Question: at what shear strain between [11-20] and [1-100] does the mean nearest-neighbour distance of SiC (P6_3mc) reach 1.8849 Å, within 0.0006 Å? I answered this with PBE calculations in CP2K. Only 0, +1.2, +2.4 and +3.6 % can be run, and nothing in between.

I began at 0 % and got 1.8930 Å. Result of the first run is too high, and it was taken at the outermost setting. The search therefore continues on the only side left, with +2.4 %, giving 1.8847 Å. This meets the target within the tolerance. Total: two runs. The exact value 1.8849 Å lies at about +2.34 %, by interpolation between runs.